For 9 crystals of space group I-4m2 that contain arsenic, a density of 4.425 g/cm³ is sought, within 0.060 g/cm³. One candidate at a time is calculated, using PBE+D3(BJ) in VASP.

The table below gives the known mean atomic mass of every candidate.

| candidate | mean atomic mass (u) |
|---|---|
| GaIn2As2P | 80 |
| Al3SbAs2 | 59 |
| Al2InAs3 | 66 |
| Al2BAs3 | 48 |
| GaIn2As2N | 77 |
| GaIn2SbAs2 | 95 |
| Al3As2P | 44 |
| Al2Ga2InAs5 | 68 |
| Al2GaAs3 | 58 |

Earlier results are available for crystals of space group I-4m2 that contain arsenic. They show that those with a higher mean atomic mass mostly have a higher density, and the candidates are chosen accordingly. The first candidate is Al2Ga2InAs5. Its density comes out as 4.740 g/cm³. This is too high. So a crystal with a lower mean atomic mass is taken next: Al3SbAs2, with 59 u. It gives 3.936 g/cm³. A linear estimate points to a mean atomic mass of about 64 u. Among the remaining crystals, Al2InAs3 is closest (66 u). For it, 4.440 g/cm³ is found. This crystal is accordingly the one looked for, and no further crystals are examined.